### A crystal with a prescribed minimum direct gap from among crystals of three elements

Which of 14 crystals of three elements reaches a minimum direct gap of 1.65 eV, within 0.10 eV? To answer this, I computed the minimum direct gap of one candidate at a time with r2SCAN in VASP 6.6.1. All calculations start from structures that I relaxed previously with PBEsol.

The table below gives the known mean atomic mass of every candidate.

```
candidate	structure	mean atomic mass (u)
ZnGeN2	R-3m	42
SrZn2As2	P-3m1	74
K2SnCl6	Fm-3m	46
MgNb2O6	Pbcn	34
LuVO4	I4_1/a	48
NaTaO3	Pnma	50
Rb2Pd3Se4	Fddd	90
Sb4N3F3	C2/m	59
Sc6GaN7	R-3m	31
LaH2F	P6/mmm	40
Zr3HfS8	Pmm2	59
Zr4Se3S5	Cm	64
Al2InAs3	C222	66
CaHfO3	cubic perovskite	53
```

Among crystals of three elements, a higher mean atomic mass has in earlier calculations mostly gone together with a smaller minimum direct gap, and I relied on this to choose the next candidate.

I began with LuVO4 and found a minimum direct gap of 2.86 eV. This is too high, so I turned to a crystal with a higher mean atomic mass: Al2InAs3, whose mean atomic mass is 66 u. It gave 1.67 eV. The crystal thus meets the criterion, and the search was complete after two runs.